# Target ionisation energy for C (diamond) through adjustment of the thickness of a hydrogen-capped film with (111) faces

Using HSE06@PBE in GPAW, we look for the thickness of a hydrogen-capped film with (111) faces at which the ionisation energy of C (diamond) equals 4.04 eV to within 0.02 eV. The crystal structures had been relaxed with PBE before these calculations. Only the settings 6.2, 10.3, 14.4 and 18.6 Å can be computed, and the search is restricted to these values.

The search begins at 18.6 Å, with a result of 3.98 eV.

Since the first run, at the very edge of the range, fell short of the target, the search could only move one way. The run at 14.4 Å followed and returned 4.04 eV.

This meets the target of 4.04 eV within the tolerance, so no further runs are needed.